Among 8 crystals that contain silicon, I looked for one with an effective electron mass of 0.33 mₑ, within 0.02 mₑ. I calculated the effective electron mass with PBEsol in VASP, one candidate at a time.

Each candidate's band gap is known from earlier calculations and is given in the following table.

```
candidate        band gap (eV)
SiO2 (P3_221)             5.70
Cd2SiGeO6 (R3)            2.00
K2SiF6 (Fm-3m)            7.46
ZnAl6SiN8 (Pm)            2.75
Cd2Si2AsP3 (C2)           1.17
HfSiGeSnO8 (C2)           3.36
SiGeO4 (P312)             4.25
SrSi6N8 (Imm2)            3.12
```

The choice of candidates follows earlier results for crystals that contain silicon: there, those whose band gap is larger mostly have an effective electron mass that is larger as well. I calculated SrSi6N8 first. The result was 1.59 mₑ. Since the result was too high, the next candidate needed a smaller band gap. I chose Cd2Si2AsP3, with 1.17 eV, and got 0.33 mₑ. Since this result is within the tolerance, I stopped here. This is the crystal the search was for.